**Selecting crystals that contain zinc by minimum direct gap**

For 12 crystals that contain zinc, the question is which one has a minimum direct gap of 1.515 eV within 0.070 eV. Runs use PBE+D3(BJ) with VASP, one crystal at a time. For each candidate, the formation energy is known from earlier calculations:

| candidate | formation energy (eV/atom) |
|---|---|
| ZnO (wurtzite) | −1.45 |
| CaZnSn2O4 (P4mm) | −1.67 |
| ZnPbSe2 (P-6m2) | −0.34 |
| Zn2CdSnO4 (Imm2) | −1.02 |
| Ca2ZnCl6 (C2/m) | −2.06 |
| Zn4TeSe2S (P3m1) | −0.60 |
| ZnCdH2F2 (Cmmm) | −0.91 |
| ZnCdSeS (P3m1) | −0.62 |
| MgZnS10 (C2/m) | −0.19 |
| ZnSnO3 (R-3) | −1.62 |
| HfZnAl2O6 (P-3m1) | −2.69 |
| ZnCdI2Br2 (Pmm2) | −0.92 |

Earlier results for crystals that contain zinc show that those with a higher formation energy mostly have a smaller minimum direct gap. This trend guides the choice of candidates, and it applies only to crystals that contain zinc.

1. A first calculation for CaZnSn2O4 yields 1.763 eV.
2. Above target, so a higher formation energy is needed. ZnO, at −1.45 eV/atom, gives 0.750 eV.
3. By linear estimate from the last two results, the target lies near a formation energy of −1.62 eV/atom. The closest remaining candidate, ZnSnO3 at −1.62 eV/atom, gives 1.469 eV.

The value lies within the tolerance, so this crystal is the answer to the search.